### Volume per atom of CsF (rock salt) as a function of biaxial strain in the (001) plane

This section determines the biaxial strain in the (001) plane at which the volume per atom of CsF (rock salt) reaches 26.78 Å³, within 0.06 Å³. The question is answered by calculations with r2SCAN in VASP 6.6.1. The set of permitted settings comprises -3, -2, -1 and 0 % and nothing beyond these.

The first run, at 0 %, gives 27.19 Å³.

It is known that stretching a crystal usually gives it more volume. As the value at this stage is too high, the search proceeds to -1 %, which gives 26.79 Å³. The target is thereby reached within the tolerance, and the search closes after two runs.